Which of 11 crystals with the zinc-blende structure has a lattice parameter a of 4.5684 Å? A deviation of up to 0.0700 Å is accepted. The lattice parameter a is computed with SevenNet-0 in SevenNet 0.13.0, for one crystal after another.

The mean atomic mass of every candidate is already known and is listed below.

| candidate | mean atomic mass (u) |
|---|---|
| BN | 12 |
| SnC | 65 |
| TiN | 31 |
| AlAs | 51 |
| GaSb | 96 |
| GaP | 50 |
| AlSb | 74 |
| InSb | 118 |
| BSb | 66 |
| ZnS | 49 |
| PtSi | 112 |

In earlier results for crystals with the zinc-blende structure, the mean atomic mass and the lattice parameter a mostly rise together. Candidates with a higher mean atomic mass are therefore expected to have a larger lattice parameter a. This guides the choice.

GaSb is calculated first. It gives 6.2175 Å. The value exceeds the target. A crystal with a lower mean atomic mass is chosen next: TiN, at 31 u. It gives 4.6059 Å. The sought crystal has been found. No further candidates are checked.